### Locating the strain along [010] under uniaxial stress at which VWSn2S8 (C2/m) reaches a target volume per atom

The aim is to find the strain along [010] under uniaxial stress that brings the volume per atom of VWSn2S8 (C2/m) to 21.598 Å³, within 0.010 Å³. We answer this with PBEsol in the unnamed plane-wave code. The available settings are limited to -0.75, 0, +0.75 and +1.5 %.

Our starting point is 0 %, with a result of 21.690 Å³.
The current value is too high. Since stretching a crystal usually gives it more volume, the next run uses −0.75 % and gives 21.605 Å³.
This satisfies the tolerance, and the search concludes.